Using UPET with PET-OMat-S, the workflow calculates the transverse speed of sound of 9 crystals of space group C2/c one by one until it finds a value of 3.672 km/s, within 0.100 km/s.

As a starting point, the workflow draws on earlier calculations of the mean nearest-neighbour distance, listed here for every candidate.

```
candidate,mean nearest-neighbour distance (Å)
RbFeTe2,2.84
KFeTe2,2.80
CsFeTe2,2.88
ZnNiSi2O6,1.71
HfNb3N4,2.22
BiO2,2.15
Ta2NbC3,2.23
Pd3Ir,2.70
Co4B3,1.96
```

For crystals of space group C2/c, a larger mean nearest-neighbour distance has mostly been found together with a lower transverse speed of sound in earlier results. The search uses this to decide which candidate to calculate next.

1. The first calculation, for RbFeTe2, yields 1.073 km/s.
2. With the last result too low, Co4B3 is chosen next for its smaller mean nearest-neighbour distance of 1.96 Å. Its calculation gives 3.539 km/s.
3. The result falls short of the target, so the search moves to ZnNiSi2O6, whose mean nearest-neighbour distance of 1.71 Å is smaller. It gives 3.699 km/s.

With this value the crystal meets the requirement, and no further candidates need to be calculated.